### Density of Li2TaNbO6 (R-3) as a function of pressure

This section describes a search for the pressure that brings the density of Li2TaNbO6 (R-3) to 6.18 g/cm³, within a tolerance of 0.01 g/cm³. All runs used PBEsol in VASP. Runs could be performed only at 0, 2, 4, 6 and 8 GPa.

We started at 0 GPa, which gives 6.03 g/cm³.

At this point the value is too low. It is known that pressure raises the density. Following this, we chose 2 GPa, which gives 6.11 g/cm³.

A straight line through the last two runs reaches the target at about 3.7 GPa. The nearest available setting is 4 GPa, which gives 6.18 g/cm³.

This value is close enough to the target of 6.18 g/cm³, and no further runs are needed.

All of the runs described in this section are summarized below, in the sequence in which they were performed.

| pressure (GPa) | density (g/cm³) |
|---|---|
| 0 | 6.03 |
| 2 | 6.11 |
| 4 | 6.18 |